Screening films that contain bismuth for a target work function

The work function is to be calculated, candidate by candidate, for 10 films that contain bismuth until one matches 3.35 eV within 0.04 eV. All runs use PBEsol in VASP. The table lists the mean nearest-neighbour distance for every candidate, taken from previous calculations.

| candidate | crystal structure | film | mean nearest-neighbour distance (Å) |
|---|---|---|---|
| LiBi2(010) | Cmcm | 15.3 Å | 3.1277 |
| DyPtBi(110) | half-Heusler | 4.7 Å | 2.7088 |
| Bi4Te2Se(11-20) | R-3m | 11.0 Å | 2.9539 |
| Cu2SnBi(11-20) | P-6m2 | 6.4 Å | 2.6021 |
| BaSrBi(100) | I4/mmm | 10.2 Å | 3.4240 |
| NaYBi(100) | I4/mmm | 7.2 Å | 3.1379 |
| NiBi(10-10) | NiAs type | 7.1 Å | 2.5725 |
| Tl2BiSbSe4(010) | C2/m | 6.3 Å | 2.9012 |
| Au3Sn8Bi4(001) | – | 10 Å, Bi at the surface | 2.8011 |
| Ga2AuBi3(11-20) | P6/mmm | 5.4 Å | 2.7945 |

Earlier results for films that contain bismuth show that a larger mean nearest-neighbour distance mostly goes with a smaller work function, which guides the choice of candidates.

1. For Ga2AuBi3(11-20), the first candidate, the work function comes out as 3.99 eV.
2. Too high: the next candidate needs a larger mean nearest-neighbour distance. LiBi2(010), at 3.1277 Å, yields 3.90 eV.
3. The result exceeds the target. We turn to BaSrBi(100), whose mean nearest-neighbour distance is larger at 3.4240 Å, and obtain 2.37 eV.
4. Drawing a straight line through the last two results suggests a mean nearest-neighbour distance near 3.2342 Å. The nearest remaining candidate is NaYBi(100) (3.1379 Å), giving 3.35 eV.

This is the crystal sought, and the search ends after four runs.